## Which of the crystals that contain aluminium has the transverse speed of sound we are after?

Which of 10 crystals that contain aluminium has a transverse speed of sound of 3.021 km/s, to within 0.030 km/s? We calculate the transverse speed of sound for one candidate at a time, using PBE in GPAW.

The table below lists the mean atomic mass of each candidate, which is already known.

```
candidate             mean atomic mass (u)
Al2InAs2N (I-4m2)                    55.44
Sc3AlGe (Pm-3m)                      46.90
AlAsO3 (R3m)                         29.98
Al2Pt (antifluorite)                 83.01
AlAs (Pa-3)                          50.95
AlGaBAs3 (P3m1)                      55.38
HfAl (P4/mmm)                       102.74
AlRu2Mo (Heusler)                    81.27
Al2SbP (P3m1)                        51.67
AlIn3N4 (P3m1)                       53.43
```

In earlier results for crystals that contain aluminium, the mean atomic mass and the transverse speed of sound mostly move in opposite directions, with a higher mean atomic mass going with a lower transverse speed of sound. This tells us which candidate to pick.

We begin with AlGaBAs3, which gives a transverse speed of sound of 3.257 km/s. The result is above the target, so the next candidate should have a higher mean atomic mass. We choose AlRu2Mo, with 81.27 u, and get 3.009 km/s. This is close enough, so this crystal is our answer after two runs.